We seek, among 12 crystals of three elements, a crystal with a minimum direct gap of 1.419 eV. A deviation of 0.100 eV is accepted. Each candidate is calculated separately with HSE06, using VASP 6.6.1. The crystal structures had been relaxed beforehand with PBE+D3(BJ).

We already know the mean atomic mass of all candidates. It is listed below.

| candidate | mean atomic mass (u) |
|---|---|
| MoTeSe (P6_3mc) | 100.84 |
| ZrHf2Se6 (C2/m) | 102.45 |
| GaInS2 (P-6m2) | 62.17 |
| ZrSnS4 (P-3m1) | 56.36 |
| VOF3 (Pnc2) | 24.79 |
| LiBiCl4 (C2/m) | 59.62 |
| ZrHfS4 (C2/m) | 66.33 |
| GaInSe3 (R3m) | 84.29 |
| MoSeS (P3m1) | 68.99 |
| ZnPbTe2 (P6_3mc) | 131.94 |
| As2Te2Se (R-3m) | 96.80 |
| WMoTe4 (Cm) | 131.70 |

Earlier results for crystals of three elements show a pattern. Those with a higher mean atomic mass mostly have a smaller minimum direct gap. This guides the choice of candidates. The starting candidate is ZnPbTe2. The value obtained is 1.031 eV. The value is too low. A lower mean atomic mass is called for, so WMoTe4 comes next (131.70 u). The result is 1.426 eV. The result matches the target of 1.419 eV. This crystal is the one sought.